## Candidates for a target density of states near the Fermi level among crystals that contain ruthenium

This memo records a search among 10 crystals that contain ruthenium for a density of states near the Fermi level of 0.31 states/eV per atom within 0.05 states/eV per atom, calculating one candidate at a time with revPBE in FLEUR. The geometries used here come from an earlier relaxation with PBEsol. Each candidate's mean atomic mass is available in advance, as listed:

<table>
<tr><th>candidate</th><th>structure</th><th>mean atomic mass (u)</th></tr>
<tr><td>NbRu</td><td>CsCl type</td><td>96.99</td></tr>
<tr><td>NiPdPtRu</td><td>Pmmm</td><td>115.32</td></tr>
<tr><td>Ru3Re</td><td>P6_3/mmc</td><td>122.35</td></tr>
<tr><td>BaSrRu2O6</td><td>Fm-3m</td><td>52.31</td></tr>
<tr><td>La2ScRuO6</td><td>Fm-3m</td><td>51.98</td></tr>
<tr><td>RuW</td><td>P4/mmm</td><td>142.45</td></tr>
<tr><td>NiRuGe2</td><td>P4/mmm</td><td>76.26</td></tr>
<tr><td>TaAl2Ru</td><td>I4/mmm</td><td>84.00</td></tr>
<tr><td>TiNbRu2</td><td>P4/mmm</td><td>85.73</td></tr>
<tr><td>CaRu2P2</td><td>I4/mmm</td><td>60.83</td></tr>
</table>

Within crystals that contain ruthenium, earlier results link a higher mean atomic mass to a higher density of states near the Fermi level in most cases. The selection relies on this.

The search starts with Ru3Re, which gives 0.68 states/eV per atom.

Since the value exceeds the target, NbRu is chosen next for its lower mean atomic mass of 96.99 u. Result: 1.53 states/eV per atom.

The result for NbRu moved away from the target, contrary to the rule of thumb. The mean atomic mass is therefore not the only factor. The search continues. Since the value exceeds the target, La2ScRuO6 is chosen next for its lower mean atomic mass of 51.98 u. Result: 0.34 states/eV per atom.

This crystal is the one sought. The search is complete.